For Pt3SeS5 (single layer), the question is which biaxial strain in its plane gives a band gap of 1.36 eV, with a tolerance of 0.01 eV. The runs use GFN1-xTB in tblite. Calculations are available only at 0, +0.75, +1.5 and +2.25 %.

The search begins at 0 %, which gives 1.43 eV. At the first setting, which lies at the edge of the range, the value was too high. The search continues on the only side left, with +0.75 %, and the result is 1.38 eV. The value came closer but not close enough, so the search continues further, at +1.5 %. It gives 1.33 eV. The search ends without a match. Between +0.75 % and +1.5 %, two adjacent settings, the result crosses the target of 1.36 eV, although neither comes within the tolerance. Of the two, +0.75 % comes closest with 1.38 eV. Interpolating linearly gives a setting of about +1.05 %.